Which biaxial strain in the (0001) plane gives BaHgO2 (R-3m) an elastic constant C33 of 154 GPa, to a tolerance of 1 GPa? Runs with PBEsol in Quantum ESPRESSO 7.5 settle the question. The settings open to calculation are restricted to -1.5, -1, -0.5 and 0 %.

Starting at 0 %, one obtains 141 GPa. The search began at the end of the range. That first value was too low. So the remaining settings all lie on one side. Next comes -0.5 %, which gives 145 GPa. The straight line through the two most recent results meets the target at about -1.62 %. The nearest possible setting is -1.5 %, and it gives 154 GPa. The result meets the target within the tolerance, and the search stops here, after three runs.